**Locating a chosen density within crystals that contain tantalum**

Among 12 crystals that contain tantalum, I searched for one whose density equals 8.378 g/cm³ to within 0.300 g/cm³, using r2SCAN calculations in VASP 6.6.1, one candidate at a time. The table below gives the known mean atomic mass for every candidate.

| candidate | mean atomic mass (u) |
|---|---|
| Ta2O5 (Pmmn) | 63 |
| Ti2TaNbAl12 (Pmmm) | 43 |
| ZrTiTa2Si4 (Pm) | 77 |
| HfTa2NbC4 (C2/m) | 85 |
| TaW2B6 (R-3m) | 68 |
| Ta2CuRu (P4/mmm) | 132 |
| TaSiC2 (Pmm2) | 58 |
| HfTa2CN2 (P3m1) | 97 |
| TaNbN2 (Pc) | 75 |
| TaNb3C4 (Pmmm) | 63 |
| Ti2TaNbSi8 (Pm) | 50 |
| HfTa (P-3m1) | 180 |

To choose among the candidates, I relied on earlier results for crystals that contain tantalum: in these, the density is mostly higher where the mean atomic mass is higher.

1. Starting with TaW2B6, I obtain 12.668 g/cm³.
2. The value is above the target. Moving to a lower mean atomic mass, I calculated Ti2TaNbAl12, whose mean atomic mass is 43 u, and found 4.598 g/cm³.
3. From a linear estimate based on the last two results, the target corresponds to a mean atomic mass near 55 u. The closest remaining candidate is TaSiC2, with 58 u. Its result is 8.354 g/cm³.

This meets the target: TaSiC2 has 8.354 g/cm³, and I stopped after three runs.